### Choosing share of P replaced by Sb to set the density of AlInAsP (P3m1)

I search for the share of P replaced by Sb that brings the density of AlInAsP (P3m1) to 4.693 g/cm³ ± 0.030 g/cm³, calculating with SevenNet-0 in SevenNet 0.13.0. The settings I can compute are limited to 0, 33.3, 66.7 and 100 %.

Run one, at 66.7 %: 4.564 g/cm³. That is too low, and one run does not show which way to go, so I try 0 %. It gives 4.145 g/cm³. The linear estimate from the last two runs is about 87 %. I run the closest setting, 100 %, and get 4.699 g/cm³. This meets the target within the tolerance, which ends the search after three runs.

Table of runs, in order of execution:

<table>
<tr><th>share replaced (%)</th><th>density (g/cm³)</th></tr>
<tr><td>66.7</td><td>4.564</td></tr>
<tr><td>0</td><td>4.145</td></tr>
<tr><td>100</td><td>4.699</td></tr>
</table>